## Adjusting the strain along [001] under uniaxial stress to give BrF3 (Cmc2_1) a chosen effective hole mass

Here I looked for the strain along [001] under uniaxial stress that gives BrF3 (Cmc2_1) an effective hole mass of 1.96 mₑ, allowing a deviation of 0.01 mₑ. All runs used LDA in GPAW. For the crystal structures, a relaxation with another method, r2SCAN+D3(BJ), was done first. Since the calculations can only be done at 0, +1, +2 and +3 %, the question really comes down to which of these settings gets closest.

At 0 %, the starting point, the result is 1.87 mₑ. Starting at an extreme setting has a useful consequence here: the value was too low, so every remaining candidate lies on the same side. The next run used +1 % and returned 1.89 mₑ. This is closer, but still short of the target. So I went on to +2 %, which gives 1.93 mₑ. From the last two runs, a linear estimate gives about +2.8 %. Taking the nearest available setting, +3 %, the result is 1.96 mₑ. That is close enough to 1.96 mₑ, so no further runs were needed.